## Which of the films that contain copper has the wanted surface energy

The aim is to find, among 12 films that contain copper, one with a surface energy of 1.64 J/m², within 0.04 J/m². Candidates are calculated one at a time with EAM in LAMMPS 22 Jul 2025.

For the candidates, earlier calculations provide the mean nearest-neighbour distance listed here.

| candidate | crystal structure | film | mean nearest-neighbour distance (Å) |
|---|---|---|---|
| Al3Cu(10-10) | P-3m1 | 4.8 Å | 2.5681 |
| Al2CuAg(100) | Imm2 | 8.7 Å | 2.6833 |
| NiCu(11-20) | R-3m | 7.5 Å | 2.4868 |
| TiCu(101) | P4/nmm | 13.8 Å | 2.5963 |
| TiCu2Mo(100) | Pmn2_1 | 4.4 Å | 2.5544 |
| Co3Cu(111) | Cu3Au type | 8.2 Å | 2.4927 |
| CoNi2Cu(110) | P4mm | 5.3 Å | 2.4848 |
| Al3Cu2(101) | I4/mmm | 8.2 Å | 2.5424 |
| Co2Ni2Cu(10-11) | R-3m | 6.4 Å | 2.4425 |
| CuAg(001) | P4/nmm | 21.5 Å | 2.6074 |
| Cu2Ag3(101) | P4/nmm | 8.4 Å | 2.6522 |
| AlCu3(001) | Pmmn | 9.0 Å | 2.5070 |

For films that contain copper, earlier results indicate that the surface energy is mostly lower where the mean nearest-neighbour distance is larger, which informs the choice of candidate. The search begins with Al2CuAg(100), which gives 1.28 J/m². Too low. Next comes Cu2Ag3(101), whose mean nearest-neighbour distance is smaller at 2.6522 Å, and it gives 1.24 J/m². Contrary to the rule of thumb, the value for Cu2Ag3(101) is further from the target, so more than mean nearest-neighbour distance matters. The search proceeds. TiCu(101) follows, as its mean nearest-neighbour distance of 2.5963 Å is smaller and the last result was too low. The result is 1.65 J/m². With the target of 1.64 J/m² met within the tolerance, this crystal is the one that was looked for.